We want the strain along [001] under uniaxial stress that brings the volume per atom of PdPt2IrSi4 (Pm) to 15.040 Å³, give or take 0.010 Å³. Calculations with PBE, run in VASP, are used to find it. Runs can only be done at -1.5, 0, +1.5 and +3 %. Nothing in between is available.

At +1.5 % the calculation returns 15.108 Å³. Because stretching a crystal usually gives it more volume, and the current value is too high, 0 % is the setting to try next. It gives 15.034 Å³.

Inside the tolerance, so no further runs are needed. Two runs in all. Exactly 15.040 Å³ would fall at about +0.12 %, interpolating between the runs.